Using the strain along [11-20] under uniaxial stress to reach a target minimum optical phonon frequency for MgSnSeC (R3m)

Here we want to know what strain along [11-20] under uniaxial stress brings the minimum optical phonon frequency of MgSnSeC (R3m) to 91.78 cm⁻¹, within a tolerance of 0.40 cm⁻¹. Each step is a calculation with PBEsol using VASP. Before you choose, check which settings are available. The calculations exist only for -2.4, -1.6, -0.8 and 0 %.

Starting at 0 %, the result is 96.80 cm⁻¹. With the first run at the end of the range and its value too high, the settings on one side are all that is left. The run with -1.6 % gives 91.50 cm⁻¹. This result is close enough to the target of 91.78 cm⁻¹, and the search stops here after two runs. By interpolating between the runs, we estimate that exactly 91.78 cm⁻¹ is reached at about -1.515 %.